For K3P (P6_3/mmc), we searched for the biaxial strain in the (0001) plane that brings the density to 1.70 g/cm³, allowing a deviation of 0.01 g/cm³, using vdW-DF-cx as implemented in SIESTA 5.4.2. Runs are available at 0, +1.2, +2.4 and +3.6 % and at no other settings.

Our first calculation was done at 0 %. It yields 1.78 g/cm³.

The value so far is too high. Since stretching a crystal usually lowers its density, the next run moved to +2.4 %, which gave 1.70 g/cm³.

This meets the target of 1.70 g/cm³ within the tolerance, which concludes the search.